**Adjusting pressure to reach a target lattice parameter a in SnPbTeS (P4/mmm)**

For SnPbTeS (P4/mmm), the pressure is sought at which the lattice parameter a equals 4.3785 Å to within 0.0040 Å. The lattice parameter a is calculated with PBE using VASP. Calculations could be carried out only at the following settings: 0, 1, 2 and 3 GPa.

A first calculation was made at 0 GPa. It gave 4.4407 Å. Since the value so far is too high and pressure usually shortens the lattice parameters, the search continued with 1 GPa. This run gave 4.4082 Å.

A straight line through the last two runs reaches the target at about 1.9 GPa. The nearest available setting, 2 GPa, gave 4.3786 Å. This result falls within the accepted tolerance around the target of 4.3785 Å. No further setting was tested.